The task is to pick from 9 crystals of space group R3m one whose formation energy is -1.23 eV/atom, to within 0.10 eV/atom. I run revPBE calculations in SIESTA for one candidate after another. Here is the mean nearest-neighbour distance of each candidate as known from earlier calculations.

```
candidate  mean nearest-neighbour distance (Å)
Si3GeO8                                 1.6353
ZrSi3O8                                 1.6580
LaCuSbCl                                2.5287
Ge3Sn3C2                                2.3092
TiTaNb2N4                               2.1849
AuSbTeSe                                2.9223
Ta3Nb2C5                                2.1203
LaCuNCl                                 2.0901
BaSrTi2O6                               2.0532
```

I choose using a trend from earlier results for crystals of space group R3m: where the mean nearest-neighbour distance is larger, the formation energy is mostly higher as well. For AuSbTeSe, my first candidate, I obtain 0.00 eV/atom. The value is too high, so the next candidate is LaCuSbCl, with a smaller mean nearest-neighbour distance of 2.5287 Å. It yields -0.65 eV/atom. I draw a straight line through the last two results. It meets the target at a mean nearest-neighbour distance near 2.1775 Å, so I take TiTaNb2N4, with 2.1849 Å, and get -1.23 eV/atom. This crystal is the answer, and I need no further candidates.